**HfN (rock salt): Poisson's ratio against share of Hf replaced by Sc**

The share of Hf replaced by Sc giving HfN (rock salt) a Poisson's ratio of 0.2285 (within 0.0040) is sought. Each run uses PBEsol in Quantum ESPRESSO 7.5. Runs are available only at 0, 25, 50, 75 and 100 %.

At 50 %: 0.2029.

Below target, direction unknown from one point. Second run at 0 % gives 0.2592.

A line through the last two results gives about 27 %. Nearest setting is 25 %, result 0.2305.

That meets the tolerance. No further runs needed.

The runs so far are listed below in chronological order.

| share replaced (%) | Poisson's ratio |
|---|---|
| 50 | 0.2029 |
| 0 | 0.2592 |
| 25 | 0.2305 |